Among 9 crystals of space group R3m, one with a mean nearest-neighbour distance of 2.467 Å, within 0.030 Å, is sought. Each candidate gets its own PBEsol calculation in VASP. Each candidate is listed with its mean atomic mass, which is already known.

```
candidate,mean atomic mass (u)
Al2Ga5Sb4As3,79.6
LiScSe2,52.5
ZrHf2Nb2N5,70.4
MnNi2Pd,69.7
BaHfSe2,118.4
ZnFeCo4O8,34.6
Rb2SeI3Cl3,81.9
TaAlSiC,62.0
Mn3PO7,28.0
```

Guide for the choice: in earlier results for crystals of space group R3m, mean atomic mass and mean nearest-neighbour distance mostly rise together, a higher mean atomic mass with a larger mean nearest-neighbour distance. ZnFeCo4O8 is calculated first and gives 1.906 Å. That is below the target, so the next candidate should have a higher mean atomic mass: Rb2SeI3Cl3, whose mean atomic mass is 81.9 u. It gives 2.809 Å. Following a straight line through the last two results, a mean atomic mass of about 64.0 u should fit. TaAlSiC, with 62.0 u, is the nearest remaining and gives 2.240 Å. The last two results give a linear estimate of about 69.9 u for the mean atomic mass. Among the remaining crystals MnNi2Pd is closest, at 69.7 u. It gives 2.478 Å. That matches the target of 2.467 Å within the tolerance. Search done after four runs.